At what pressure does AlPd (CsCl type) attain a lattice parameter a of 3.04 Å, to within 0.01 Å? Calculations with PET-OMAD-S in UPET are used to answer this. Within this study, a crystal can be evaluated at 0, 5, 10 and 20 GPa only.

The initial setting is 20 GPa. This gives 2.94 Å.

So far the value is too low. It is known that pressure usually shortens the lattice parameters. The search therefore moves to 10 GPa, and the result is 2.98 Å.

A linear estimate from the two latest runs gives approximately -5.0 GPa. The nearest available setting is 0 GPa, where the result is 3.04 Å.

The target of 3.04 Å is thereby met within the tolerance, and the search stops here.

The complete set of runs, arranged in the order in which they were made, is given in the table below.

\begin{tabular}{lr}
\hline
pressure (GPa) & a (Å) \\
\hline
20 & 2.94 \\
10 & 2.98 \\
0 & 3.04 \\
\hline
\end{tabular}